Among 10 crystals that contain oxygen, we seek a volume per atom of 10.5 Å³, allowing a deviation of 0.2 Å³. Calculations with LDA in the unnamed code proceed one candidate at a time.

Before any calculation, we have the mean atomic mass of every candidate, as follows.

\begin{tabular}{lrr}
\hline
candidate & structure & mean atomic mass (u) \\
\hline
Bi2SeO2 & I4/mmm & 105.8 \\
BaPbO3 & R3m & 78.5 \\
NbGe3O8 & Cmmm & 36.6 \\
GeO2 & rutile & 34.9 \\
BaSiO3 & cubic perovskite & 42.7 \\
Ba2ScZrO6 & Fm-3m & 50.7 \\
Ba2ScTiO6 & Fm-3m & 46.3 \\
Ba2ScHfO6 & Fm-3m & 59.4 \\
NbSi3O8 & Cmmm & 25.4 \\
BaRuO3 & cubic perovskite & 57.3 \\
\hline
\end{tabular}

Within crystals that contain oxygen, a crystal with a higher mean atomic mass mostly also has a larger volume per atom, according to earlier results. The choice of the next candidate rests on this.

We take Ba2ScTiO6 first and obtain a volume per atom of 13.0 Å³. We are above the target and move to NbSi3O8, whose mean atomic mass of 25.4 u is lower. This gives 8.5 Å³. Drawing a straight line through the two latest results, we expect the target at a mean atomic mass of roughly 34.7 u. GeO2, with 34.9 u, lies nearest among the rest. It yields 9.2 Å³. We are below the target and move to BaSiO3, whose mean atomic mass of 42.7 u is higher. This gives 10.5 Å³. Here the result agrees with the target of 10.5 Å³, which identifies this crystal as the one sought.